# Searching crystals that contain oxygen for a desired volume per atom

Among 13 crystals that contain oxygen, we look for one with a volume per atom of 9.22 Å³, within 0.30 Å³, calculating the volume per atom with HSE06 in the unnamed code for one candidate at a time. The mean atomic mass is already known for every candidate and is listed below.

| candidate | structure | mean atomic mass (u) |
|---|---|---|
| SnO2 | P4_2/nmc | 50.2 |
| Zn2CdO3 | Cmc2_1 | 48.5 |
| Li2TaNbO6 | R3 | 38.4 |
| SrSnO3 | I4/mcm | 50.9 |
| BaTiO3 | R3m | 46.6 |
| ZrAl2PbO6 | R32 | 44.8 |
| ZnO | rock salt | 40.7 |
| ZrSnO4 | I4_1/a | 45.7 |
| Lu2CuO4 | I4/mmm | 68.2 |
| Ba3ZnP2O | P4/mmm | 79.3 |
| Ta2O5 | Cmmm | 63.1 |
| GeO2 | rutile | 34.9 |
| GdBi2ClO4 | P4/mmm | 84.3 |

In earlier results for crystals that contain oxygen, candidates with a higher mean atomic mass mostly also had a larger volume per atom, so we let the mean atomic mass steer the search.

1. We begin with ZrSnO4, whose volume per atom comes out at 11.36 Å³.
2. The result exceeds the target, which points to a lower mean atomic mass. We therefore take ZnO (40.7 u) and obtain 9.76 Å³.
3. Following a straight line through the previous two results, the target lies at a mean atomic mass of about 39.0 u. We therefore take Li2TaNbO6, whose mean atomic mass of 38.4 u is closest among the rest, and obtain 10.51 Å³.
4. Contrary to the rule of thumb, Li2TaNbO6 takes us further from the target. The mean atomic mass evidently does not decide everything, and the search goes on. Being above the target, this calls for a candidate with a lower mean atomic mass. GeO2, at 34.9 u, gives 9.27 Å³.

That result lies within the tolerance, which makes this crystal the one sought. The search took four runs in total.